Among 9 films with (100) faces, the aim is one with an ionisation energy of 6.178 eV, give or take 0.100 eV. The ionisation energy is calculated with vdW-DF-cx in VASP for one candidate after another. Structural relaxation was done beforehand, with PBEsol. The table below lists the band gap of each candidate, taken from earlier calculations.

| candidate | crystal structure | film | band gap (eV) |
|---|---|---|---|
| SnPb2TeSe2(100) | Imm2 | 8.7 Å | 0.540 |
| CsCNO(100) | Pnma | 11.7 Å | 4.021 |
| YSc2In3N6(100) | – | 10 Å, Y at the surface | 0.262 |
| HfTiO4(100) | Pmn2_1 | 5.8 Å | 4.106 |
| SiSn(100) | Imm2 | 8.4 Å, H-capped | 1.087 |
| ZrO2(100) | P4_2/nmc | 3.6 Å | 3.541 |
| SiO2(100) | rutile | 4.2 Å | 4.754 |
| KLaTi2O6(100) | I-42m | 10.9 Å | 2.429 |
| SnSiO4(100) | P-42_1m | 8.9 Å | 2.015 |

A useful pattern holds for films with (100) faces in earlier results: a larger band gap mostly comes with a higher ionisation energy.

To begin, YSc2In3N6(100) is calculated. Its ionisation energy is 3.583 eV. Since the value is below the target, KLaTi2O6(100) follows, its band gap of 2.429 eV being larger. It returns 6.264 eV. This is the crystal the search was looking for, found after two runs.